Setting the lattice parameter a of Ni (fcc) by share of Ni replaced by Pd

Calculations with PBE in SIESTA determine at which share of Ni replaced by Pd the lattice parameter a of Ni (fcc) reaches 3.5191 Å, to within 0.0200 Å. Only the settings 0, 25, 75 and 100 % can be computed.

A first calculation at 25 % returns 3.6341 Å. This is too high, and a single run does not show which way to go. A second run at 100 % gives 3.9448 Å.

The direction was wrong. At 0 %, on the other side, the value is 3.5126 Å. This is within the tolerance, so the search ends. An interpolation between runs puts the setting for exactly 3.5191 Å near 1.3 %.